Using LAMMPS with EAM, we look for the share of Mo replaced by Ta at which the density of Mo (bcc) comes to 12.813 g/cm³, to within 0.300 g/cm³. Sampling is restricted to 0, 37.5, 50, 75 and 100 %, with nothing in between.

Starting at 0 % yields 10.194 g/cm³. Too low: that was the outcome of the first run, made at the end of the available range. With the search now confined to one side, 37.5 % is tried next and gives 12.949 g/cm³. This falls within the tolerance, so the search for 12.813 g/cm³ ends with two runs. Exactly 12.813 g/cm³ would correspond, by interpolation, to about 35.6 %.